Search for a given transverse speed of sound among crystals that contain nitrogen

The aim is to identify, among 12 crystals that contain nitrogen, a crystal whose transverse speed of sound is 3.95 km/s within 0.10 km/s. Calculations with PBEsol in VASP are performed on one candidate at a time.

Earlier calculations provide the volume per atom of each candidate, as listed in the following table.

| candidate | volume per atom (Å³) |
|---|---|
| YIn5N6 (P-3m1) | 12.85 |
| Pt2NCl (P-4m2) | 15.02 |
| Ti3N (P6_322) | 13.46 |
| Al3P2N (I-4m2) | 16.43 |
| Ga3AsN2 (Imm2) | 14.43 |
| Sc2InN3 (P3m1) | 14.63 |
| TaN (I4_1md) | 10.66 |
| MgSiN2 (P3m1) | 10.87 |
| YAl2Ga2InN6 (C2) | 12.62 |
| GaB2N3 (Imm2) | 7.41 |
| Ca2CdC3N6 (C2/m) | 13.86 |
| In4CN3 (Pm-3m) | 12.80 |

For crystals that contain nitrogen, the transverse speed of sound has been found in most cases to decrease as the volume per atom increases, which informs the selection of the next candidate.

1. Starting with Ga3AsN2, the calculated transverse speed of sound amounts to 3.43 km/s.
2. Because this value is below the target, the next calculation concerns Ti3N, whose volume per atom is smaller, at 13.46 Å³. It returns 3.94 km/s.

This crystal thus satisfies the condition of the search, which ends here.